The target is a band gap of 0.827 eV for MoSe2 (P6_3/mmc), with a tolerance of 0.005 eV. We vary the biaxial strain in the (0001) plane and compute each setting with r2SCAN in VASP. The crystal structures stem from an earlier relaxation with PBE+D3(BJ). The setup permits runs at -1.6, -0.8, 0, +0.8 and +1.6 %. No intermediate or further settings enter the calculation.

The first run, at 0 %, gives 0.848 eV.

This is too high, and one run does not show which way to go, so we make a second run at +0.8 %. It gives 0.824 eV.

We accept +0.8 %, which gives 0.824 eV and thus meets the target after two runs.